At which biaxial strain in the (001) plane does SnO (P4/nmm) have a band gap of 0.277 eV, within 0.020 eV? To find out, we run LDA calculations in FLEUR MaX-R8.1 at several settings. The geometries were taken from an earlier relaxation with rVV10, a method different from the one used here. Here the available settings are -2, -1, 0, +1 and +2 %, and results exist for no others.

Starting at 0 %, the result is 0.400 eV. The value is above the target, but one run alone does not show the direction, so we try +2 % next and obtain 0.616 eV. On a straight line through the last two points, the target lies at about -1.1 %. The closest setting we can use is -1 %, and there the result is 0.289 eV. This meets the target of 0.277 eV within the tolerance, which ends the search.